We next determine the pressure that gives SiGeO4 (C2/m) a band gap of 3.80 eV, within 0.02 eV, through a series of r2SCAN+D3(BJ) calculations in VASP 6.6.1. We used structures that had previously been relaxed with PBEsol. Runs are available at 0, 1.5, 3 and 6 GPa and at no other settings.

Our first calculation was done at 0 GPa. It yields 3.73 eV.

Because the first run was already at a limit of the range and came out too low, the remaining choices all fall on one side. 1.5 GPa was next in line and produced 3.80 eV.

This is close enough to 3.80 eV to satisfy the tolerance, and the search stops at this point.